For IrO2 (rutile), the pressure giving a minimum optical phonon frequency of 151 cm⁻¹, within 1 cm⁻¹, is located through PBEsol calculations in VASP. Permitted settings for the runs are 0, 3, 6, 9 and 12 GPa. Intermediate values are not available.

Starting at 12 GPa gives 143 cm⁻¹. The opening run at the end of the available range fell short of the target. With one side excluded, 6 GPa is tried next. It gives 158 cm⁻¹. A linear estimate from the last two runs puts the target at about 8.8 GPa. The run at 9 GPa, the closest setting, gives 151 cm⁻¹. The result lies within the tolerance, and no further runs are needed.